Choice of biaxial strain in the (100) plane for a required maximum atomic spin moment in TiRuO4 (Cmmm)

For TiRuO4 (Cmmm), which biaxial strain in the (100) plane gives a maximum atomic spin moment of 0.922 μB within 0.010 μB? Calculations with PBE in VASP 6.6.1 answer this. The calculations cover -3, -1.5, 0, +1.5 and +3 %. No other settings are available.

Run 1 at 0 % gives 0.991 μB. The value is above target. To find the direction, we run at +1.5 %. Result: 1.059 μB. By a straight line through the last two results, the target lies at about −1.5 %. Closest setting: −1.5 %. It gives 0.917 μB. This is within the tolerance. The search ends after three runs.